# Al2Ga6AsP7 (P3m1): finding the biaxial strain in the (0001) plane that gives the wanted band gap

Our target is a band gap of 1.21 eV for Al2Ga6AsP7 (P3m1), within 0.01 eV. We vary the biaxial strain in the (0001) plane and calculate each setting with PBEsol in SIESTA. Before these calculations, r2SCAN relaxes all crystal structures. At present the workflow accepts just the settings 0, +0.75, +1.5 and +2.25 %.

Our first run uses +2.25 % and returns 0.96 eV. At the outermost setting the first run gives a value that is too low. The remaining candidates all lie on one side, and the next run, with +1.5 %, gives 1.07 eV.

By a linear estimate, the target lies at about +0.55 %. The run at +0.75 %, the nearest available setting, gives 1.17 eV. Still short of the target, we push further to 0 %, which gives 1.21 eV. The search ends here: 0 % gives 1.21 eV, which meets the target.